Find the biaxial strain in the (0001) plane at which ZrWSn2S4 (P-6m2) has a mean nearest-neighbour distance of 2.5419 Å, within 0.0008 Å. The runs use rev-vdW-DF2 in VASP 6.6.1. Runs are possible only at 0, +0.75, +1.5 and +2.25 %.

At 0 %, the first run gives 2.5265 Å. Because stretching a crystal usually moves its atoms apart, a result that is too low calls for +1.5 % next. It gives 2.5365 Å. By a straight line through the last two runs, the target lies at about +2.31 %. Running +2.25 %, the closest available, yields 2.5419 Å. This is within the tolerance, and the search stops here, after three runs.